The task is to find, among 13 crystals of the Cu3Au type, a crystal whose Debye temperature is 220.77 K to within 10.00 K. The Debye temperature is computed with LDA in VASP 6.6.1, one crystal after another. For each candidate we already have the mean atomic mass, which is shown here.

| candidate | mean atomic mass (u) |
|---|---|
| VZn3 | 61.77 |
| GaPt3 | 163.74 |
| AlCo3 | 50.95 |
| InPt3 | 175.01 |
| YSn3 | 111.26 |
| HfZn3 | 93.66 |
| Fe3Au | 91.13 |
| LaSn3 | 123.76 |
| Pt3Pb | 198.11 |
| TiZn3 | 61.00 |
| LaGe3 | 89.20 |
| FeCo3 | 58.16 |
| YPb3 | 177.63 |

For crystals of the Cu3Au type, earlier results suggest a simple rule: a higher mean atomic mass usually means a lower Debye temperature. We let this rule steer the search.

We start with InPt3 and obtain 276.64 K. The value exceeds the target. Next is Pt3Pb, with a higher mean atomic mass, namely 198.11 u. The calculation gives 218.11 K. The search ends here, since this is the crystal we wanted.